### Finding the biaxial strain in the (001) plane that gives Pt5Se4 (P2_1/c) a chosen mean nearest-neighbour distance

At which biaxial strain in the (001) plane does the mean nearest-neighbour distance of Pt5Se4 (P2_1/c) come to 2.4209 Å, within 0.0020 Å? I used PET-OMat-S calculations in UPET to find out. The answer has to come from runs at -4.5, -3, -1.5 and 0 %, as I cannot run at any other setting.

My first run was at -1.5 %, and the result is 2.4503 Å.

So far the value is too high. Since stretching a crystal usually moves its atoms apart, I moved to -4.5 %, which gives 2.4204 Å.

I accepted this value, since it lies within the tolerance, and made no further runs.